The aim is to find, among 14 crystals that contain lanthanum, one with an elastic constant C11 of 111.87 GPa, within 8.00 GPa. Candidates are calculated one by one with MACE-MPA-0 in MACE. From earlier calculations, the candidates have the following mean nearest-neighbour distances:

```
candidate   structure  mean nearest-neighbour distance (Å)
LaYSe3           P3m1                               2.9258
La2Al8Ni       P4/mmm                               2.8113
La3GaN4         Pm-3m                               2.5795
KLaTi2O6       P4/mmm                               2.1158
LaFePtGe2       I-4m2                               2.6350
Ba2LaTi3O8     P4/mmm                               2.1606
LaLuSc2O6       P-3m1                               2.1195
La3ScO6            R3                               2.2427
LaV2AgO6       P4/mmm                               2.0960
La2ScAlO6      P4/mmm                               2.0859
La5AlO9            R3                               2.1727
LaGd3S6          P3m1                               2.7877
La2ZnGaNi8      P-6m2                               2.5324
La2TiCoS6      P4/mmm                               2.4636
```

Earlier results for crystals that contain lanthanum show that a larger mean nearest-neighbour distance mostly goes with a lower elastic constant C11. This guides the choice.

The first run, on KLaTi2O6, yields 307.51 GPa. Since the result lies above the target, La2Al8Ni comes next, with a larger mean nearest-neighbour distance of 2.8113 Å. Its value is 144.49 GPa. A larger mean nearest-neighbour distance should lower the result, so LaYSe3 (2.9258 Å) follows and gives 77.63 GPa. After three runs, the search stops without a result. The results and the search rule place the wanted mean nearest-neighbour distance between 2.8113 Å and 2.9258 Å. None of the untried candidates lies in this interval. The nearest value came from La2Al8Ni: 144.49 GPa.